Among 9 crystals of two elements, one with a minimum direct gap of 2.14 eV within 0.20 eV is sought. revTPSS calculations in VASP, one candidate at a time. Before these calculations, all structures were relaxed with PBEsol.

Each candidate with its mean atomic mass, known beforehand:

```
candidate  structure  mean atomic mass (u)
RuSi           P2_13                  64.6
SiO2            P2_1                  20.0
SnS2           Fd-3m                  60.9
TiO2        P4_2/mnm                  26.6
P3N5            Imm2                  20.4
CuI         wurtzite                  95.2
Sb3N5           Cmcm                  54.4
SiO2           P2_13                  20.0
Ta2O5           Pmm2                  63.1
```

Previous results for crystals of two elements mostly pair a higher mean atomic mass with a smaller minimum direct gap, and candidates are chosen accordingly.

For SnS2, the first candidate, minimum direct gap is 1.38 eV.

Below the target, so a lower mean atomic mass is tried next. Sb3N5, at 54.4 u, gives 0.53 eV.

The result for Sb3N5 runs against the rule of thumb, showing that more than mean atomic mass matters. The search continues. Since the result falls short, the next pick has a lower mean atomic mass: TiO2 at 26.6 u, yielding 2.01 eV.

Match found after three runs: this crystal meets 2.14 eV within tolerance.